One candidate at a time, PBEsol runs in VASP look for a crystal among 11 crystals of space group R3m with a minimum direct gap of 0.696 eV, within 0.080 eV. From earlier calculations, the candidates have the following volumes per atom:

| candidate | volume per atom (Å³) |
|---|---|
| Al5Sb3As2 | 26.705 |
| ZrSi3GeSnN8 | 10.274 |
| CuBS2 | 14.280 |
| AlGa2BN4 | 9.776 |
| MgHg2PbTe4 | 36.922 |
| MgHgSe2 | 27.539 |
| GePbTeSe | 27.288 |
| YAgTeS | 23.636 |
| CdTe | 34.232 |
| Ge4SnTe4S | 25.764 |
| Mg4Zn3O7 | 9.516 |

Since a larger volume per atom has mostly meant a smaller minimum direct gap for crystals of space group R3m in earlier results, the next candidate is picked by its volume per atom. AlGa2BN4 comes first. Its minimum direct gap is 2.873 eV. To come down, the next choice is CdTe, whose volume per atom of 34.232 Å³ is larger. It gives 0.670 eV. This crystal is the one the search was looking for.